The question is which biaxial strain in the (001) plane gives GeO2 (P4_2/mnm) an in-plane stress of -2.034 GPa, within 0.500 GPa. It is answered by calculations with PBE, carried out in SIESTA. Calculations are available only at the following settings: -1.6, -0.8, +0.8 and +1.6 %.

The first run, at +0.8 %, gives 1.974 GPa. As the result to date is too high, and because more stretching needs more tensile stress, the search moves to -1.6 %. This gives -4.986 GPa. A straight line through the last two runs reaches the target at about -0.58 %. The nearest available setting is -0.8 %, which gives -2.382 GPa. This is within the tolerance, and the search ends after three runs.